Goal of this workflow: a band gap of 2.70 eV (within 0.09 eV) for Li2Ga2Se3S (Cm), reached by adjusting the thickness of a film with (010) faces. Each run is a PBEsol calculation in VASP 6.6.1. Calculations are possible at 3.9, 5.9, 7.9 and 9.8 Å, and at no other settings.

Our first setting is 5.9 Å, which gives 1.53 eV. We are below the target, but one run does not give us a slope. At 7.9 Å, the next run gives 1.37 eV.

We reverse the direction of the search and run at 3.9 Å. There the value is 2.75 eV. The result falls within the tolerance, which completes the search.